### Picking one of the films that contain zirconium by its electron affinity

Here is the question. Which of these 12 films that contain zirconium has an electron affinity of 4.689 eV, within 0.100 eV? We calculate the electron affinity one candidate at a time, with HSE06@PBE in GPAW. The geometries were fixed in advance. They had been relaxed with LDA.

The table below lists the band gap for each candidate. These values come from earlier calculations.

\begin{tabular}{lrrr}
\hline
candidate & crystal structure & film & band gap (eV) \\
\hline
ZrSi3O8(010) & Cmmm & 9.4 Å & 4.53 \\
ZrHfO4(001) & P2\_1/c & 8.0 Å & 5.17 \\
ZrSnS4(110) & Imma & 5.1 Å & 1.91 \\
Zr2SN2(11-20) & P6\_3/mmc & 7.1 Å & 2.69 \\
ZrSO(001) & P2\_13 & 11.3 Å & 3.17 \\
ZrSiO4(110) & I4\_1/amd & 9.3 Å & 6.48 \\
Zr2TeSO2(100) & P2\_1 & 17.4 Å & 2.11 \\
Cs2ZrF6(10-10) & P-3m1 & 5.4 Å & 8.36 \\
Li2ZrMoO6(11-20) & R-3 & 7.6 Å & 3.86 \\
ZrO2(100) & Pca2\_1 & 7.8 Å & 5.51 \\
CaZrO3(11-20) & P3m1 & 7.1 Å & 4.80 \\
ZrPbS3(010) & Pnma & 3.7 Å & 3.25 \\
\hline
\end{tabular}

We can lean on earlier results for films that contain zirconium. In those, the electron affinity is mostly smaller where the band gap is larger. So we pick candidates with that in mind.

The search begins with Li2ZrMoO6(11-20). Its electron affinity is 4.037 eV. The value is below the target. Next comes a crystal with a smaller band gap: Zr2SN2(11-20), at 2.69 eV. Its result is 3.534 eV. That is a step back. Zr2SN2(11-20) moved away from the target, against the trend. So the band gap alone does not decide it. We fell short. So we pick ZrSnS4(110), which has a smaller band gap of 1.91 eV. The result is 4.660 eV. This meets 4.689 eV within the tolerance. So the search has found its crystal.